Candidates are taken from 11 crystals that contain silicon and calculated one by one with VASP 6.6.1 at the HSE06 level, until one has an effective electron mass within 0.040 mₑ of 0.184 mₑ. For each candidate, the band gap from earlier calculations is listed below.

| candidate | structure | band gap (eV) |
|---|---|---|
| SiGe2SnO8 | Immm | 4.177 |
| Si3SnO8 | P3m1 | 5.215 |
| Ti3SiO8 | P3m1 | 5.106 |
| ZnSiSbP | I2_12_12_1 | 1.110 |
| SiC | zinc blende | 2.249 |
| HfCd4SiO8 | P2/m | 2.727 |
| Li8SiSnO8 | Amm2 | 5.299 |
| HfSiO4 | I4_1/amd | 7.240 |
| TaIrSi | half-Heusler | 1.487 |
| CdAg2SiSe2S2 | C2 | 1.735 |
| InCdAgSiSe4 | I-4 | 1.036 |

The choice of the next candidate follows a trend seen in earlier results for crystals that contain silicon: a larger band gap mostly comes with a larger effective electron mass.

For Si3SnO8, the first candidate, the calculation gives 0.741 mₑ. This is too high, so a crystal with a smaller band gap is next: SiGe2SnO8, with 4.177 eV. It gives 0.293 mₑ. Above target. A candidate with a smaller band gap is taken: HfCd4SiO8, band gap = 2.727 eV, giving 0.262 mₑ. The value is too high. SiC, whose band gap is smaller at 2.249 eV, is calculated next and gives 0.284 mₑ. The result for SiC moved away from the target, contrary to the rule of thumb. Band gap is therefore not the only factor. Since the value is above the target, CdAg2SiSe2S2 is chosen for its smaller band gap (1.735 eV). Result: 0.182 mₑ. This is the crystal being searched for, and the search ends.